I look among 11 crystals that contain selenium for one with a volume per atom of 24.490 Å³ within 0.600 Å³, calculating each candidate in turn with rev-vdW-DF2 in CP2K 2026.2. I already have the mean atomic mass for every candidate, as listed here.

| candidate | mean atomic mass (u) |
|---|---|
| W2Mo2SeS7 (Cm) | 71.91 |
| WMo3Te6Se2 (Cm) | 116.27 |
| WSeS (Pm) | 98.29 |
| Pb5Te4Se (I4/mmm) | 162.54 |
| PbSe (C2/m) | 143.09 |
| ZrHfTe2Se2 (P2/m) | 113.81 |
| Mo2SeS3 (Pmc2_1) | 61.18 |
| WSnSe4 (Pmn2_1) | 103.07 |
| ReMoSe4 (P2_1/m) | 99.67 |
| Sn2Pb2TeSe2S (P4/mmm) | 121.18 |
| Hf2TeSeS2 (P3m1) | 104.61 |

I chose candidates with this in mind: among crystals that contain selenium, earlier results show that the volume per atom is mostly larger where the mean atomic mass is higher. For PbSe, the first candidate, I get 33.054 Å³. Too high, so next comes ReMoSe4 with a lower mean atomic mass of 99.67 u, giving 21.125 Å³. From a straight line through the last two points, the target should lie at a mean atomic mass of about 111.92 u. Among the remaining crystals, ZrHfTe2Se2 at 113.81 u is closest. It gives 28.444 Å³. A linear estimate from the last two results points to a mean atomic mass near 106.17 u. The closest remaining candidate is Hf2TeSeS2, at 104.61 u, which gives 24.705 Å³. Hf2TeSeS2 meets the target with 24.705 Å³, after four runs.